The search covers 11 point defects in crystals that contain indium, with the aim of finding a defect formation energy of 2.2 eV (tolerance 0.1 eV). Candidates were calculated one after another with PBE+D3(BJ) in Quantum ESPRESSO.

Earlier calculations give the following values of the outward shift of the neighbours for the candidates.

```
candidate	crystal structure	defect	mean outward shift of neighbours (Å)
Ga2In2TeSe3	P3m1	Se vacancy (site 2 of 3), −3% biaxial strain in the (0001) plane, cell of 31 atoms	-0.30
GaInS2	R3m	S vacancy (next to 3 In), cell of 27 atoms	-0.27
In2SeS	P3m1	S-on-Se antisite (site 2 of 2), cell of 32 atoms	-0.03
GaIn2S4	P3m1	In vacancy (4-fold site), cell of 27 atoms	-0.30
Ga3InTeSe3	P3m1	Se vacancy (site 1 of 3), −2.4% biaxial strain in the (0001) plane, cell of 31 atoms	-0.17
In2BiSb	P4mm	Bi-on-In antisite, cell of 32 atoms	0.05
GaIn3Se4	P3m1	In vacancy (site 2 of 3), cell of 31 atoms	-0.41
GaIn3Se3S	P3m1	In vacancy (site 1 of 3), cell of 31 atoms	-0.78
GaIn3Te2Se2	P3m1	Te vacancy (site 1 of 2), cell of 31 atoms	-0.36
In4Se3S	P3m1	In vacancy (site 2 of 4), cell of 31 atoms	-0.75
InSe	P-6m2	Se-on-In antisite (site 2 of 2), +2% biaxial strain in the (0001) plane, cell of 32 atoms	0.01
```

Among point defects in crystals that contain indium, a larger outward shift of the neighbours has mostly gone with a lower defect formation energy in earlier results, and the selection was made accordingly.

Starting with the Se vacancy in Ga2In2TeSe3, the defect formation energy comes out as 1.9 eV. Since the value falls short of the target, the Te vacancy in GaIn3Te2Se2 was taken next because of its smaller outward shift of the neighbours of -0.36 Å. The result is 1.6 eV. The result for the Te vacancy in GaIn3Te2Se2 moved away from the target, contrary to the rule of thumb, so the outward shift of the neighbours alone does not determine the outcome. The search was continued. Since the value falls short of the target, the In vacancy in GaIn3Se4 was taken next because of its smaller outward shift of the neighbours of -0.41 Å. The result is 2.2 eV. With this result within the tolerance, the search is complete. It required three runs.